Which of the sheets that contain mercury has the wanted ionisation energy

The ionisation energy is to be 6.771 eV, within 0.080 eV, for one of 10 sheets that contain mercury. Candidates are calculated singly with HSE06@PBE, using GPAW. The crystal structures had previously been relaxed with PBE+D3(BJ). From earlier calculations, the band gaps of the candidates are as follows.

| candidate | form | band gap (eV) |
|---|---|---|
| Cd2HgCl6 | 2 layers | 4.03 |
| HgSO4 | single layer | 4.15 |
| CdHgBr4 | single layer | 3.31 |
| MgHgI4 | 2 layers | 2.71 |
| HgSnSe2 | 3 layers | 1.16 |
| Hg3B2O6 | single layer | 5.15 |
| HgSbS3 | 2 layers | 1.85 |
| Hg2GeO4 | single layer | 4.14 |
| Hg2SiO4 | single layer | 4.49 |
| Cd3HgBr3Cl5 | single layer | 3.88 |

In earlier results for sheets that contain mercury, the band gap and ionisation energy mostly rise together, a larger band gap going with a higher ionisation energy. This shapes the choice.

We begin with Hg2GeO4, which gives 8.208 eV. Too high, so HgSbS3 is tried next, with its smaller band gap of 1.85 eV. Result: 6.708 eV. The result agrees with the target of 6.771 eV within the tolerance, so this is the crystal sought.